Runs with rVV10 in the unnamed plane-wave code search for the pressure that brings the minimum optical phonon frequency of H15C7N2ClO4 (P1) to 43.94 cm⁻¹, within 1.00 cm⁻¹. The available settings are 0, 1, 2, 3 and 4 GPa, and nothing in between can be run.

A first calculation at 0 GPa returns 22.82 cm⁻¹. Run one took an extreme setting and fell short. Settings on one side are all that is left. Trying 1 GPa gives 34.28 cm⁻¹. Drawing a straight line through the last two results puts the target at about 1.8 GPa. The run at 2 GPa, the nearest setting, gives 39.13 cm⁻¹. A straight line through the last two runs reaches the target near 3.0 GPa. The nearest available setting is 3 GPa, which gives 40.88 cm⁻¹. By a linear estimate, the target lies near 4.7 GPa. The next run uses the nearest setting, 4 GPa, and returns 44.10 cm⁻¹. Here the search ends, since the result is within the tolerance.

All runs described above are listed below in the order they were made.

```
pressure (GPa)  min. optical phonon at Γ (cm⁻¹)
0                                         22.82
1                                         34.28
2                                         39.13
3                                         40.88
4                                         44.10
```